# Setting the bulk modulus of BaSe (rock salt) by means of the share of Ba replaced by Pb

This section determines the share of Ba replaced by Pb at which BaSe (rock salt) has a bulk modulus of 47 GPa, to within 1 GPa, using LDA calculations in Quantum ESPRESSO. I could run the calculations only at the following settings: 0, 25, 75 and 100 %.

The starting point was 0 %, where the value came out as 44 GPa. At the extreme setting used first, the result came out too low. This left settings on one side only, and the following run, at 75 %, gave 54 GPa. The last two runs, joined by a straight line, point to about 22 %. I therefore calculated at 25 % and obtained 47 GPa. With this value inside the tolerance, I ended the search, having made three runs.